This search looks among 9 crystals that contain zirconium for a mean nearest-neighbour distance of 2.718 Å within 0.030 Å. Each candidate is calculated in turn with PBEsol in Quantum ESPRESSO 7.5. Each candidate comes with a known mean atomic mass, listed here.

| candidate | structure | mean atomic mass (u) |
|---|---|---|
| Sr2ZrPbO6 | P4/mmm | 57.0 |
| Zr3Nb3Hg2 | P321 | 119.2 |
| ZrTi2N3 | I4/mmm | 38.2 |
| ZrHf | R-3m | 134.9 |
| LiZrAlPd | F-43m | 57.9 |
| ZrHf2C2N | P-3m1 | 81.0 |
| ZrTiSn2O6 | Fm-3m | 47.3 |
| ZrSiGePbO8 | I-4 | 43.9 |
| ZrCdO3 | R3c | 50.3 |

In earlier results for crystals that contain zirconium, mean atomic mass and mean nearest-neighbour distance mostly rise together: a higher mean atomic mass goes with a larger mean nearest-neighbour distance. This guides the choice. For the first candidate, ZrTiSn2O6, the mean nearest-neighbour distance comes out at 2.134 Å. Since the result is too low, ZrHf2C2N is chosen next for its higher mean atomic mass of 81.0 u, and it gives 2.275 Å. The value lies below the target. A candidate with a higher mean atomic mass is needed. Zr3Nb3Hg2, at 119.2 u, gives 2.736 Å. With this result the crystal that was looked for has been found.